Controlling the density of PdPtSiGe (Pm) with the strain along [001] under uniaxial stress

Runs with MACE-MPA-0 in MACE were used to locate the strain along [001] under uniaxial stress at which the density of PdPtSiGe (Pm) equals 10.637 g/cm³ to within 0.005 g/cm³. Runs are restricted to the following settings: -3.6, -2.4, -1.2 and 0 %.

The first run, at 0 %, gives 10.575 g/cm³.

So far the value is too low. The next setting follows from the fact that stretching a crystal usually lowers its density, which points to -1.2 %. Its result is 10.607 g/cm³.

A linear estimate from the last two points puts the target near -2.3 %. The closest setting that can be run is -2.4 %, and it gives 10.638 g/cm³.

That is within the tolerance, so the search stops here.